Using PBE0@PBE in GPAW, we calculate the band gap of 9 crystals that contain tellurium, one at a time, until we find one at 3.34 eV within 0.10 eV. For the geometry, we relied on structures that had already been relaxed with PBEsol.

The mean atomic mass of the candidates is already available and is listed here.

| candidate | structure | mean atomic mass (u) |
|---|---|---|
| Pb3Te2S | I4/mmm | 151.5 |
| Y2Tl2TeS3 | Cm | 101.3 |
| KYTe2 | R-3m | 95.8 |
| In2TeS | Pmn2_1 | 97.3 |
| Pb5TeS4 | I4/m | 129.2 |
| ZnCd2Te3 | I-4m2 | 112.2 |
| Ba4TeS3 | Pm-3m | 96.6 |
| Sr2CdTeO6 | C2/m | 51.1 |
| WTeO6 | Fm-3m | 50.9 |

We can use what earlier results tell us about crystals that contain tellurium. In these, the ones with a higher mean atomic mass mostly have a smaller band gap, and this steers the search.

The search opens with Pb5TeS4, whose calculated band gap is 1.14 eV.

We are too low, which points to a crystal with a lower mean atomic mass. With 51.1 u, Sr2CdTeO6 fits, and it gives 3.96 eV.

The value lies above the target, so we turn to Ba4TeS3, whose mean atomic mass of 96.6 u is higher. It comes out at 3.31 eV.

That makes this crystal the one we wanted, and the search is done.